# Finding a suitable shear modulus among crystals that contain gallium

I wanted to find out which of 9 crystals that contain gallium had a shear modulus of 40 GPa, within 1 GPa. The candidates were calculated one at a time with PET-OMAD-S in UPET 0.3.1. Earlier calculations had given the mean nearest-neighbour distance for each candidate, as shown in the following table.

| candidate | mean nearest-neighbour distance (Å) |
|---|---|
| Al2Ga4As3P3 (C2) | 2.3848 |
| Ga3B2Sb2P3 (R3m) | 2.2407 |
| AlGa2As3 (P3m1) | 2.4532 |
| GaIn4BSb6 (Cm) | 2.6151 |
| Ga3NiRu2 (P-3m1) | 2.5305 |
| Ga2In2SbAs3 (Cm) | 2.5318 |
| Al3Ga3Sb2As4 (Pc) | 2.4849 |
| Al2Ga2Se5S (Cm) | 2.4038 |
| Ga2CS (P3m1) | 2.0658 |

Since earlier results for crystals that contain gallium mostly paired a larger mean nearest-neighbour distance with a lower shear modulus, this was used to decide which candidate to try.

1. The first candidate was Al2Ga2Se5S, with a calculated shear modulus of 24 GPa.
2. Because the result was too low, the search turned to a smaller mean nearest-neighbour distance. Ga3B2Sb2P3, with a mean nearest-neighbour distance of 2.2407 Å, gave 40 GPa.

This crystal was therefore the one sought, found after two runs.